## Selection among crystals of space group Cmcm by formation energy

Calculations with PBEsol in GPAW 26.7.0 are used to find, among 10 crystals of space group Cmcm, one with a formation energy of -0.909 eV/atom within 0.040 eV/atom. Each calculation treats a single candidate. The following table lists the candidates together with the mean atomic mass of each, already known.

| candidate | mean atomic mass (u) |
|---|---|
| CsGe | 102.77 |
| Na2SO4 | 20.29 |
| Nb3GeN | 73.07 |
| K2AuAs | 87.52 |
| TiWB3 | 52.83 |
| AgBi2 | 175.28 |
| CsSn | 125.81 |
| CsSi | 80.50 |
| Fe2CoPt | 91.43 |
| In2CuP | 81.04 |

In earlier results for crystals of space group Cmcm, the mean atomic mass and the formation energy mostly rise together, a higher mean atomic mass corresponding to a higher formation energy. This trend directs the search. The first candidate is CsGe, whose formation energy comes out as -0.117 eV/atom. This is too high, so a crystal with a lower mean atomic mass is taken next: Nb3GeN, with a mean atomic mass of 73.07 u. It gives -0.883 eV/atom. The result for Nb3GeN, -0.883 eV/atom, meets the target of -0.909 eV/atom. The search ends after two runs.